Which of 11 crystals of space group Cm has a mean nearest-neighbour distance of 1.838 Å, within 0.030 Å? We calculate the mean nearest-neighbour distance with MACE-MPA-0 in MACE, one candidate at a time. We already know the mean atomic mass of all candidates, as the following table shows.

```
candidate    mean atomic mass (u)
Al6AsPN4                    26.98
AlIn2BSb4                   94.31
Ga5As4P                     67.93
GaIn3Sb4                   112.65
Mg3BeO4                     18.24
MgCu5O6                     36.50
In3Au2PdSn6                129.76
Li2TaNbO6                   38.37
TaMo2Si5Ge                  65.10
Zr2HfMoN4                   64.11
Ga4InSb2As3                 86.20
```

We can use what earlier results tell us about crystals of space group Cm. In these, the ones with a higher mean atomic mass mostly also have a larger mean nearest-neighbour distance, and this steers the search. Our first calculation is for AlIn2BSb4, with a result of 2.543 Å. That is too high, so next we take a crystal with a lower mean atomic mass: Al6AsPN4, whose mean atomic mass is 26.98 u. It gives 2.006 Å. The value lies above the target, so we turn to Mg3BeO4, whose mean atomic mass of 18.24 u is lower. It comes out at 1.826 Å. So this crystal is the one we were searching for, and we can stop here.